Finding a wanted density among crystals of space group P-6m2

The search covers 10 crystals of space group P-6m2 for a density of 6.32 g/cm³, within 0.30 g/cm³. Each candidate is run separately with PBE in VASP. Below, the mean atomic mass of each candidate, known in advance.

| candidate | mean atomic mass (u) |
|---|---|
| CsZn4Mo | 81.7 |
| Nb3Si2O | 58.5 |
| Sc3B2Br3 | 49.5 |
| CdO5 | 32.1 |
| Ta5Ru | 167.6 |
| PbTe | 167.4 |
| HfWSi3 | 89.3 |
| CuOsGe | 108.8 |
| Sn5H | 99.1 |
| VSbS | 68.3 |

Since a higher mean atomic mass has mostly meant a higher density for crystals of space group P-6m2 in earlier results, the next candidate is picked by its mean atomic mass.

1. Sn5H comes first. Its density is 6.63 g/cm³.
2. To come down, the next choice is HfWSi3, whose mean atomic mass of 89.3 u is lower. It gives 9.08 g/cm³.
3. Moving away from the target, HfWSi3 shows that mean atomic mass is not the only factor. The search goes on. To come down, the next choice is Sc3B2Br3, whose mean atomic mass of 49.5 u is lower. It gives 3.89 g/cm³.
4. Linear estimate: a mean atomic mass of about 68.1 u. Nearest remaining candidate VSbS (68.3 u), result 6.39 g/cm³.

This crystal fits the target, so the search stops here.